Tuning the uniaxial stress of NbReSe2S2 (P-6m2) by strain along [1-100] under uniaxial stress

Calculations (rev-vdW-DF2, VASP 6.6.1) are used to find at which strain along [1-100] under uniaxial stress the uniaxial stress of NbReSe2S2 (P-6m2) equals -2.003 GPa, to within 0.200 GPa. Runs are possible only at the following settings: -2, -1, +1 and +2 %.

At +2 %, 1.929 GPa is obtained. Because more stretching needs more tensile stress, and the value obtained so far is too high, the search was moved to +1 %. This run gave 0.994 GPa.

By a straight line through the two latest results, the target lies at about -2.2 %. The run at -2 %, nearest to it, gives -1.994 GPa. The value is within the tolerance, and the search was stopped here, after three runs.